The volume per atom of Mg4ZnCdAs4 (Pm) was to be brought to 19.99 Å³, within 0.02 Å³, by choice of the biaxial strain in the (100) plane. The runs used PET-OMat-S+D3(BJ) in UPET 0.3.1. No runs were possible between or beyond the listed settings, which were -1.5, -1, -0.5 and 0 %.

At 0 %, the first run gave 20.33 Å³. The value so far was too high. Since stretching a crystal usually gives it more volume, the next run used -0.5 %, which gave 20.21 Å³. A linear estimate from the last two runs put the target at about -1.42 %. The run was made at -1.5 %, the nearest available, and gave 19.98 Å³. That met the target of 19.99 Å³ within the tolerance, so the search stopped.